Target: a density of 3.938 g/cm³ for Si9Sn5 (R3m), within 0.005 g/cm³, reached by adjusting the strain along [11-20] under uniaxial stress. Each run is a PBE calculation in the unnamed plane-wave code. No settings other than -2.4, -1.2, 0, +1.2 and +2.4 % are available for runs.

At 0 %, the first result is 3.910 g/cm³.

So far the result is too low. It is known that stretching a crystal usually lowers its density. The next setting was therefore -2.4 %, which gave 3.964 g/cm³.

A linear estimate from the last two runs puts the target near -1.2 %. The closest setting available is -1.2 %, which gives 3.937 g/cm³.

The target is reached within the tolerance, and the search is stopped.